Tuning the mean nearest-neighbour distance of ZrHf2TiO8 (Cm) by pressure

The task is to find the pressure at which ZrHf2TiO8 (Cm) has a mean nearest-neighbour distance of 1.983 Å, to within 0.001 Å. The calculations use r2SCAN in VASP 6.6.1. Only the settings 0, 2, 4 and 8 GPa are available for runs.

The first run, at 0 GPa, gives 2.006 Å. The value so far is too high. Since pressure usually brings the atoms closer together, the next run uses 4 GPa. It gives 1.994 Å. A straight line through the last two runs reaches the target at about 7.7 GPa. The nearest available setting is 8 GPa, which gives 1.983 Å. The result lies within the tolerance, and the target of 1.983 Å is met after three runs.